Target: a Fermi velocity of 8.34 ×10⁵ m/s within 0.09 ×10⁵ m/s, among 8 crystals that contain yttrium. Each candidate is calculated in turn with LDA in Elk. The structures used here are those relaxed with r2SCAN. The mean atomic mass of each candidate is already known:

| candidate | structure | mean atomic mass (u) |
|---|---|---|
| YTe | rock salt | 108.3 |
| YInAu2 | Heusler | 149.4 |
| YS | rock salt | 60.5 |
| YCdAu2 | Heusler | 148.8 |
| YSe | rock salt | 83.9 |
| YB2 | P6/mmm | 36.8 |
| YH2 | fluorite | 30.3 |
| YTlAu2 | Heusler | 171.8 |

The choice is guided by earlier results for crystals that contain yttrium: where the mean atomic mass is higher, the Fermi velocity is mostly higher as well.

First candidate: YH2, giving 6.14 ×10⁵ m/s. This is too low, so a crystal with a higher mean atomic mass comes next: YCdAu2, with 148.8 u. It gives 7.30 ×10⁵ m/s. The result is too low, so YTlAu2 follows, with a higher mean atomic mass of 171.8 u. It yields 8.41 ×10⁵ m/s. This crystal meets the target 8.34 ×10⁵ m/s within the tolerance and ends the search after three runs.